Using PBEsol in Quantum ESPRESSO, we search for the thickness of a film with (10-10) faces that brings the surface energy of Ta2NbN3 (P-62m) to 3.558 J/m², accepting any result within 0.006 J/m². The setup allows runs at 4.5, 9, 13.5 and 18 Å only, and nothing in between.

A first run at 18 Å yields 3.534 J/m².

The first run already used the setting at the end of the range, and its value came out too low. Only settings on one side remain, so the next run used 13.5 Å, which gave 3.558 J/m².

That result falls inside the tolerance, and the search ends after two runs.